### Searching crystals that contain sodium for a given minimum direct gap

Using r2SCAN calculations in VASP, one crystal at a time, we look among 14 crystals that contain sodium for a minimum direct gap of 1.77 eV, within 0.20 eV. The calculations were done on structures relaxed beforehand with a separate method, PBEsol.

We begin with the mean atomic mass, already known for each candidate and collected in the table.

```
candidate	structure	mean atomic mass (u)
BaNaBi	P-62m	123.10
NaLaSn2O6	I-42m	49.53
NaLaHf2O6	P4/mmm	61.49
Na2NbNO6	R32	24.89
NaLaHf2O6	Amm2	61.49
NaLiBi2O6	R3	54.39
NaMgHCl2	P2/m	23.84
NaLaZr2O6	Amm2	44.03
NaInPI	R3m	73.92
CsNaPb2Br6	P4/mmm	104.97
Na3AsSe4	P-42_1c	57.47
NaLaZr2O6	Fm-3m	44.03
RbNaLi2O2	Pmn2_1	25.72
K2NaAlF6	Fm-3m	24.22
```

Earlier results for crystals that contain sodium show that mean atomic mass and minimum direct gap mostly move in opposite directions, so that a higher mean atomic mass tends to go with a smaller value of minimum direct gap. We use this to guide the choice among the candidates. For RbNaLi2O2, our first candidate, the result is 2.10 eV. The value lies above the target, so the next candidate should have a higher mean atomic mass. We take NaLaZr2O6 (Amm2), with 44.03 u, and obtain 4.24 eV. Contrary to our rule of thumb, NaLaZr2O6 (Amm2) takes us further from the target. Clearly the mean atomic mass does not decide everything, and the search goes on. We are above the target and therefore move to a higher mean atomic mass. For NaInPI, at 73.92 u, we find 1.70 eV. This is the crystal we were looking for, and it took three runs to find it.